**A survey of crystals that contain selenium for a chosen band gap**

To find which of 11 crystals that contain selenium reaches a band gap of 1.81 eV within 0.08 eV, the candidates are calculated one after another with GPAW 26.7.0 at the r2SCAN level. The table below lists the volume per atom of each candidate, taken from earlier calculations.

| candidate | volume per atom (Å³) |
|---|---|
| AlCdCuHgSe4 (I-4) | 25.174 |
| K5LiSe3 (P-62m) | 35.176 |
| CsNaSe (half-Heusler) | 40.627 |
| MnCdSe2 (Cm) | 26.898 |
| TeSe3 (R-3c) | 25.038 |
| SnSeS (Cc) | 30.510 |
| Ge5Se4S (Immm) | 21.537 |
| Al2CuAsSe2 (I-4m2) | 22.124 |
| Cd4SeS3 (Pm) | 26.138 |
| Cu3SbSe4 (I-42m) | 22.728 |
| TeSe3 (P4/mmm) | 24.729 |

Earlier results for crystals that contain selenium point to a common trend: where the volume per atom is larger, the band gap is mostly larger as well. This relation guided the choice of candidates.

Calculated first, Al2CuAsSe2 has a band gap of 1.14 eV. Because the last value is too low, MnCdSe2 is chosen next for its larger volume per atom of 26.898 Å³, yielding 1.40 eV. A straight line through the last two points indicates a volume per atom of about 34.426 Å³, and K5LiSe3, whose volume per atom of 35.176 Å³ is the nearest among the rest, returns 1.84 eV. This value matches the target of 1.81 eV within the tolerance, so this crystal is the one sought.